**A crystal with a set formation energy among crystals that contain silver**

Goal: among 15 crystals that contain silver, one with a formation energy of −0.92 eV/atom, within 0.04 eV/atom. Candidates run one by one with PBEsol in GPAW.

The table gives the volume per atom of each candidate, taken from earlier calculations.

```
candidate               volume per atom (Å³)
AlAgRhRu (F-43m)                      14.294
CuAg (P2_1/m)                         14.130
NaSc2AgTe2Se2 (P4/mmm)                23.090
CuAgAs2S2 (Pmc2_1)                    20.795
Ga4Ag (P-6m2)                         17.420
In2CuAg (P3m1)                        19.088
Ga4Ag (Ccce)                          18.303
CsRbAgSbI6 (P4mm)                     41.828
In3Ag (I4/mmm)                        22.361
NbCoAgRh (Pmmm)                       14.145
InAgAuPd (P3m1)                       20.058
CaAg2S2 (P-3m1)                       19.866
MnAgPtPb (F-43m)                      17.740
Al2Cd4AgIr (R3m)                      19.126
GaAgAsBr (Cc)                         25.896
```

In earlier results for crystals that contain silver, the formation energy is mostly lower when the volume per atom is larger. This is used to pick candidates.

Run 1 is InAgAuPd, with formation energy at −0.08 eV/atom. This is too high, so a crystal with a larger volume per atom is taken next: CsRbAgSbI6, whose volume per atom is 41.828 Å³. It gives −0.95 eV/atom. That meets the target. The search ends with this crystal after two runs.